The search covers 10 crystals of space group P-4m2 and looks for an elastic constant C33 of 59.72 GPa within 3.00 GPa. Each candidate is calculated in turn with PET-MAD-S 1.6 in UPET. The following mean nearest-neighbour distances come from earlier calculations on the candidates.

```
candidate   mean nearest-neighbour distance (Å)
Ca2Ga3Pb3                                3.2354
ScInN2                                   2.1249
ZnCdSe2                                  2.5152
NaTiCuN2                                 2.1239
Cd2PbP2                                  2.7800
Ca2CdSe2F2                               2.4817
Al3Ga3Cd2                                2.9305
In4Sb3P                                  2.7411
CsTiCuN2                                 2.2340
Al3Cu3N2F6                               1.9387
```

For crystals of space group P-4m2, the elastic constant C33 is mostly lower where the mean nearest-neighbour distance is larger, according to earlier results. The next candidate is chosen on this basis.

ZnCdSe2 comes first and gives 74.61 GPa.

Next, with a larger mean nearest-neighbour distance: Cd2PbP2 (2.7800 Å), giving 105.82 GPa.

The result for Cd2PbP2 moved away from the target, against the rule of thumb, so mean nearest-neighbour distance is not all that counts. The search continues. Next, with a larger mean nearest-neighbour distance: Ca2Ga3Pb3 (3.2354 Å), giving 61.64 GPa.

This is the crystal being looked for. The search ends after three runs.